Here the question is which crystal among 8 films with (0001) faces that contain tin reaches a surface energy of 0.52 J/m², within 0.03 J/m². We calculate the surface energy candidate by candidate with r2SCAN in the unnamed plane-wave code. From earlier calculations we know the mean nearest-neighbour distance of each candidate, and these values are collected in the table that follows.

\begin{tabular}{lrrr}
\hline
candidate & crystal structure & film & mean nearest-neighbour distance (Å) \\
\hline
Sn3N4(0001) & P6\_3/m & 6.9 Å & 1.9932 \\
InAuSn(0001) & R-3m & 15.3 Å & 2.8502 \\
MoSiSn(0001) & P3\_212 & 11.7 Å & 2.5875 \\
SnO2(0001) & P3\_221 & 14.6 Å & 1.9394 \\
Mg2PtSn(0001) & P6\_3/mmc & 12.6 Å & 2.7155 \\
Cu3Sn(0001) & P6\_3/mmc & 6.3 Å & 2.6180 \\
Pt2Sn3(0001) & P6\_3/mmc & 13.0 Å & 2.7285 \\
Cu2Sn3(0001) & P6\_3/mmc & 6.3 Å & 2.6541 \\
\hline
\end{tabular}

For films with (0001) faces that contain tin, earlier results suggest that a larger mean nearest-neighbour distance mostly goes with a lower surface energy. This trend helps us decide which candidate to try next. We start with MoSiSn(0001), whose surface energy comes out as 1.27 J/m². Because the value is above the target, we look for a larger mean nearest-neighbour distance and take InAuSn(0001) (2.8502 Å). Its result is 0.41 J/m². A straight line through the last two results puts the target at a mean nearest-neighbour distance of about 2.8166 Å. Nearest remaining: Pt2Sn3(0001) (2.7285 Å), which gives 0.83 J/m². No untried candidate has a mean nearest-neighbour distance between 2.7285 Å and 2.8502 Å, which is the range that the results so far and the guiding rule point to for the crystal we are after. The search for a crystal meeting the target of 0.52 J/m² therefore finishes after three runs without a match, and the best result remains that of InAuSn(0001), at 0.41 J/m².